# Search over pressure for a specified volume per atom of WPF (P-6m2)

The aim is to establish, by PBE+D3(BJ) calculations in GPAW, the pressure at which the volume per atom of WPF (P-6m2) equals 14.4 Å³ to within 0.1 Å³. The settings that can be calculated are 0, 1, 2 and 3 GPa. Values in between cannot be run.

A first calculation at 0 GPa yields 14.7 Å³. With the current result too high, the search moves to 2 GPa, because pressure lowers the volume per atom. The new value is 14.2 Å³.

Drawing a straight line through the two most recent results puts the target near 1.2 GPa. At 1 GPa, the closest available setting, the result is 14.4 Å³. This meets the target of 14.4 Å³ within tolerance. The search is complete after three runs.

The table below lists each run in turn, from first to last.

```
pressure (GPa)  volume per atom (Å³)
0                               14.7
2                               14.2
1                               14.4
```